**Lattice parameter c of NbWCN (P3m1) as a function of pressure**

The goal is a lattice parameter c of 10.638 Å for NbWCN (P3m1), within 0.004 Å. The setting varied is the pressure. Calculations use PBEsol in VASP. Runs are possible only at the following settings: 0, 3, 6, 9 and 12 GPa.

Run one uses 12 GPa. It yields 10.618 Å. The current value is too low. It is known that pressure usually shortens the lattice parameters. The search therefore moves to 6 GPa, which gives 10.655 Å. A linear estimate from the last two runs puts the target near 8.8 GPa. The closest setting that can be used is 9 GPa. It gives 10.636 Å. This value lies within the tolerance. The search is complete after three runs.